We want to find the share of C replaced by Si at which C (diamond) has a lattice parameter a of 4.98 Å, give or take 0.09 Å. To find it, we run MEAM in LAMMPS. The set of possible runs is limited to 0, 50, 75 and 100 %.

Starting at 50 %, the result is 4.36 Å. That's under the target, and a single run doesn't show the direction. So we try 75 %, and that gives 4.96 Å. Since this is within the tolerance of the target value, there is no need for another run.